### Search over biaxial strain in the (0001) plane for a target density of AlGaPN (P3m1)

The density of AlGaPN (P3m1) was to be brought to 4.07 g/cm³, within 0.01 g/cm³, by choice of the biaxial strain in the (0001) plane. The runs used LDA in VASP 6.6.1. Runs were possible only at the following settings: -3, -2, -1 and 0 %.

The run at 0 % came first and gave 4.02 g/cm³. The next setting, -2 %, was chosen on the side indicated by the fact that stretching a crystal usually lowers its density, as the value so far was too low. It gave 4.13 g/cm³. A straight line through the last two runs reached the target at about -0.9 %. The nearest setting available, -1 %, gave 4.07 g/cm³. With this the target was reached within the tolerance. The search took three runs in total.

The following table lists the runs in the order they were made.

```
strain (%)  density (g/cm³)
0                      4.02
-2                     4.13
-1                     4.07
```